My aim was to find a crystal among 15 crystals that contain titanium with a mean nearest-neighbour distance of 2.54 Å, allowing a deviation of 0.03 Å. Each candidate was calculated separately with LDA in CP2K 2026.2. I started from the known mean atomic mass of the candidates, listed below.

| candidate | structure | mean atomic mass (u) |
|---|---|---|
| TiSnPb2O6 | I4mm | 68 |
| LaTi2O6 | I-42m | 37 |
| TiSn3Se4S4 | R3m | 71 |
| Zr2TiO6 | P-3m1 | 36 |
| Ti2AlB6 | R-3m | 21 |
| TiMoN | I-4m2 | 53 |
| TiNiGe | half-Heusler | 60 |
| TiVMo2Te8 | Pm | 109 |
| TiGe2 | I4/mmm | 64 |
| TiP | WC type | 39 |
| TiS2 | Fd-3m | 37 |
| TiSnS4 | Pc | 49 |
| ZrTiCo2Bi2 | P-4m2 | 112 |
| TiNiSi4 | Amm2 | 36 |
| TiSn3Te4S4 | R3m | 87 |

I chose the next candidate based on earlier results for crystals that contain titanium, where a higher mean atomic mass usually comes with a larger mean nearest-neighbour distance. The search started with Ti2AlB6, whose mean nearest-neighbour distance turned out to be 1.92 Å. Since the result was below the target, I moved to a higher mean atomic mass and tried TiSn3Te4S4 (87 u), which gave 2.59 Å. To bring the result down, I went to TiSn3Se4S4, which has a lower mean atomic mass (71 u). Its result was 2.52 Å. That meets the target of 2.54 Å within the tolerance, so this is the crystal I wanted, found after three runs.